Calculations with r2SCAN+rVV10 in VASP are used to find the pressure at which Ge3Sn5O8 (Cm) has a minimum direct gap of 1.97 eV, within 0.01 eV. Runs are available only at the following settings: 0, 0.5, 1 and 1.5 GPa.

The initial run is made at 0 GPa and gives 1.99 eV.
With the first run at an end of the range and its value too high, only one direction is left to explore. The workflow continues with 1 GPa: 1.92 eV.
Drawing a straight line through the last two results puts the target near 0.29 GPa. The next run uses 0.5 GPa and gives 1.96 eV.
This is within the tolerance of the target, and the search ends after three runs.

For reference, the runs described above appear below in the order of execution.

| pressure (GPa) | minimum direct gap (eV) |
|---|---|
| 0 | 1.99 |
| 1 | 1.92 |
| 0.5 | 1.96 |